**Determination of the strain along [0001] under uniaxial stress at which AlAs (wurtzite) reaches a specified transverse strain**

The following runs, performed with PBEsol in VASP, seek the strain along [0001] under uniaxial stress that brings the transverse strain of AlAs (wurtzite) to 0.43 %, with a tolerance of 0.04 %. Calculations are available only at the following settings: -2, -1, +1 and +2 %.

The first run, at -1 %, gives 0.21 %.

So far the result is too low. It is known that a crystal that is stretched in one direction usually shrinks across it. The search therefore moves to -2 %, which yields 0.43 %. With this result inside the tolerance, the search is complete after two runs.